Among 14 crystals that contain copper, we look for a formation energy of -0.719 eV/atom, within 0.060 eV/atom, and run PBEsol in ABINIT 10.8.3 on one candidate at a time. We start from the mean atomic mass, which the table gives for each candidate.

| candidate | structure | mean atomic mass (u) |
|---|---|---|
| Al2NiCu | Heusler | 44.05 |
| CuIr | CsCl type | 127.88 |
| Al2CuRh | Heusler | 55.10 |
| LiCuO | Cmme | 28.83 |
| MgZnGaCuS4 | I-4 | 43.90 |
| AlInCu2O4 | P2/m | 41.61 |
| LiCuO | Cmcm | 28.83 |
| Zn2GaCuS4 | I-42m | 49.03 |
| ZnCuO2 | P3m1 | 40.23 |
| K2CuBiI6 | Fm-3m | 111.21 |
| ScInCu2O4 | P-3m1 | 43.86 |
| NiCuSn2 | P-3m1 | 89.91 |
| Mg2GaCuS4 | I-42m | 38.76 |
| ZnCu | R-3m | 64.46 |

The search draws on earlier results for crystals that contain copper, in which the formation energy is mostly higher where the mean atomic mass is higher.

The search starts with AlInCu2O4 and yields -1.569 eV/atom. The value falls short, so we move to NiCuSn2, with a higher mean atomic mass of 89.91 u. It returns -0.188 eV/atom. A linear estimate from the last two results suggests a mean atomic mass of about 71.34 u. Among those left, ZnCu is nearest, at 64.46 u. Its result is -0.066 eV/atom. Against expectation from the mean atomic mass, the value for ZnCu lies further from the target. We carry on with the search. Since the value lies above the target, we choose a lower mean atomic mass and calculate ScInCu2O4 (43.86 u), which gives -1.773 eV/atom. From a linear estimate, the target lies at a mean atomic mass of about 56.58 u. Among the candidates left, Al2CuRh is closest with 55.10 u, giving -0.631 eV/atom. A linear estimate from the last two results suggests a mean atomic mass of about 54.23 u. Among those left, Zn2GaCuS4 is closest with 49.03 u. Its result is -0.720 eV/atom. The search therefore ends with this crystal after six runs.